### Target change in volume per atom among tellurium-doped crystals

The search covers 13 tellurium-doped crystals. Change in volume per atom is calculated successively with CHGNet 0.3.0 in the chgnet package until a value within 0.20 % of 3.98 % is found.

The distance to the site's neighbours of each candidate is known from earlier calculations:

| candidate | crystal structure | defect | mean distance to neighbours (Å) |
|---|---|---|---|
| Al3Sb2As | P3m1 | Te-doped, cell of 36 atoms | 2.783 |
| BP | wurtzite | Te-doped, cell of 36 atoms | 2.230 |
| AlIn3As4 | P-43m | Te-doped, cell of 32 atoms | 2.925 |
| ZnO | zinc blende | Te-doped, cell of 32 atoms | 2.502 |
| Al4As3P | Amm2 | Te-doped, cell of 64 atoms | 2.738 |
| In4SbAs3 | P-43m | Te-doped, cell of 32 atoms | 2.937 |
| MnZn5Se6 | Pmm2 | Te-doped, cell of 24 atoms | 2.700 |
| AlGa2As3 | Cmc2_1 | Te-doped, cell of 24 atoms | 2.738 |
| Mg3BN3 | P6_3/mmc | Te-doped, cell of 42 atoms | 2.635 |
| MgAuSb | I-4m2 | Te-doped, −2% biaxial strain in the (001) plane, cell of 24 atoms | 2.888 |
| Na4AgCl5 | Immm | Te-doped, cell of 30 atoms | 2.967 |
| Mn2P | P-62m | Te-doped, cell of 27 atoms | 2.648 |
| Al5Sb2As2P | Cm | Te-doped, cell of 30 atoms | 2.763 |

Earlier results for tellurium-doped crystals show that those with a larger distance to the site's neighbours mostly have a smaller change in volume per atom. This guides the choice of candidates.

Candidate 1: Te-doped Mg3BN3, result 4.24 %.

Too high. Next candidate with a larger distance to the site's neighbours: Te-doped Mn2P (2.648 Å), result 3.96 %.

This crystal is the one that was looked for.